**The biaxial strain in the (0001) plane at which As (R-3m) reaches a given in-plane stress**

Let us ask at what biaxial strain in the (0001) plane the in-plane stress of As (R-3m) equals -1.11 GPa, allowing a tolerance of 0.30 GPa. The answer comes from calculations with r2SCAN+rVV10, made in VASP. Calculations are available only at the following settings: -2.4, -1.2, +1.2 and +2.4 %.

We begin at +2.4 % and obtain 3.34 GPa.

It helps here to recall that more stretching needs more tensile stress. The value obtained so far is too high, so the next run uses +1.2 %, on the side this indicates, and yields 1.67 GPa.

A linear estimate from the last two runs places the target near -0.8 %. We take the nearest available setting, -1.2 %, and obtain -1.17 GPa.

This is close enough to the target, and no further run is needed.